The aim was to find the pressure for which Mg2SeS (P3m1) has a lattice parameter a of 4.0319 Å, to a tolerance of 0.0060 Å. Calculations were carried out with PBE in Quantum ESPRESSO 7.5. Runs are available at 0, 2, 4 and 6 GPa and at no other settings.

We began at 0 GPa, which yielded 4.1526 Å. It is known that pressure usually shortens the lattice parameters. With the current value too high, the search moved to 2 GPa, where the result was 4.1043 Å. The last step moved in the right direction but not far enough, so the next calculation was made further on, at 6 GPa. It gave 4.0309 Å. The result is within the tolerance, and no further runs were needed. In total the search took three runs. An interpolation between the runs indicates that 4.0319 Å itself would be obtained at roughly 5.95 GPa.